### The strain along [010] under uniaxial stress needed for a given density of ZrTiN (Cmmm)

The question here is at which strain along [010] under uniaxial stress the density of ZrTiN (Cmmm) reaches 6.062 g/cm³, within 0.007 g/cm³. Calculations with PET-OMAD-S in UPET 0.3.1 answer it. Since the calculations can only be done at -2, -1, 0, +1 and +2 %, the question really comes down to which of these settings gets closest.

A first run at 0 % gives 6.132 g/cm³. The current result is too high, and stretching a crystal usually lowers its density. Putting those two together, the next setting to try was +1 %. It gave 6.100 g/cm³. If the value changed linearly, the target would be reached near +2.2 %. So the next run is at +2 %, the nearest setting available, giving 6.067 g/cm³. This result is within the tolerance, which ends the search.